# GeSn6C5 (P3m1): search over pressure for a target lattice parameter c

Using LDA in VASP, I vary the pressure until the lattice parameter c of GeSn6C5 (P3m1) is 18.18 Å to within 0.02 Å. For this, I am restricted to runs at 0, 2, 4 and 8 GPa.

Starting at 0 GPa, I get 18.49 Å. The current value is too high, and pressure usually shortens the lattice parameters. That points me to 2 GPa, which came out at 18.40 Å. A straight line through the last two runs reaches the target at about 6.9 GPa. The nearest setting available is 8 GPa, which gives 18.18 Å. This is within tolerance, so the search ends after three runs.